We have 12 crystals of space group P6/mmm. We want one with a maximum atomic spin moment of 1.3 μB, give or take 0.1 μB. Each candidate is calculated separately with r2SCAN in VASP. The geometries were fixed in advance. They had been relaxed with PBEsol. The table below lists the density of states near the Fermi level for each candidate. These values come from earlier calculations.

| candidate | DOS within 0.2 eV of the Fermi level (states/eV per atom) |
|---|---|
| Ni | 1.402 |
| LaMn2Ni3 | 0.519 |
| LiRu3Si2 | 0.698 |
| FeB2 | 0.628 |
| YNi5 | 0.725 |
| FeGe | 0.559 |
| ZnCo | 0.478 |
| CaNi5 | 0.891 |
| ScCo5 | 1.064 |
| YRu3Pb2 | 0.895 |
| ThNi5 | 0.790 |
| NdIr3B2 | 0.177 |

For crystals of space group P6/mmm, a higher density of states near the Fermi level mostly goes with a smaller maximum atomic spin moment. That is what earlier results show. So it guides which candidate we pick.

1. The first candidate is FeGe. Its maximum atomic spin moment comes out at 2.2 μB.
2. Above target. We go to ThNi5, with its higher density of states near the Fermi level of 0.790 states/eV per atom, and get 0.4 μB.
3. A linear estimate from the last two points says the density of states near the Fermi level should be about 0.675 states/eV per atom. The closest remaining candidate is LiRu3Si2, with 0.698 states/eV per atom. Its result is 0.8 μB.
4. Fit a line through the two latest results. It suggests a density of states near the Fermi level of roughly 0.583 states/eV per atom. Among the rest, FeB2 is closest with 0.628 states/eV per atom. That gives 0.9 μB.

Look at the window first. By our rule and the results, the density of states near the Fermi level we want sits between 0.559 states/eV per atom and 0.628 states/eV per atom. Now look at what is left to try. Nothing untried lands between those two values. The nearest result came from FeB2, with 0.9 μB.